The question addressed here is what biaxial strain in the (001) plane gives MgHgS2 (P-4m2) a mean nearest-neighbour distance of 2.4756 Å, within 0.0009 Å. It is answered by a sequence of PBEsol calculations in Quantum ESPRESSO. Calculations are available only at the following settings: -2, -1, 0, +1 and +2 %.

At -1 %, the initial calculation yields 2.4674 Å. So far the result is too low. It is known that stretching a crystal usually moves its atoms apart. The search therefore moves to 0 %, which yields 2.4716 Å. A linear estimate based on the last two results places the target near +1.0 %. The closest setting that can be used is +1 %, and it yields 2.4760 Å. The result is within the tolerance, so no further run is needed. In total, three runs were made.

The table that follows gathers all of the runs described above, in their original order.

```
strain (%)  mean nearest-neighbour distance (Å)
-1                                       2.4674
0                                        2.4716
1                                        2.4760
```